Calculations with MACE-MPA-0+D3(BJ) in MACE, performed for one candidate at a time, were used to find which of 8 crystals of space group P4/nmm that contain oxygen has a Young's modulus of 66 GPa, within 2 GPa. The volume per atom of each candidate, known from earlier calculations, is listed in the following table.

```
candidate    volume per atom (Å³)
LaIO                         25.3
YBiS2O                       21.1
LuBiS2O                      20.6
YIO                          23.9
Na2InH4ClO4                  13.5
Na2GaH4ClO4                  12.1
Na2ScH4ClO4                  13.3
LiHO                          8.9
```

The choice of the next candidate was based on earlier results for crystals of space group P4/nmm that contain oxygen, in which a larger volume per atom mostly accompanies a higher Young's modulus.

The first candidate, Na2InH4ClO4, gives a Young's modulus of 29 GPa. The result falls short of the target. Moving to a larger volume per atom, we calculated YIO (23.9 Å³) and obtained 47 GPa. With the value below the target, we turned to LaIO, whose volume per atom is larger at 25.3 Å³, giving 67 GPa. No other candidates were needed, because this crystal meets the target of 66 GPa within the tolerance.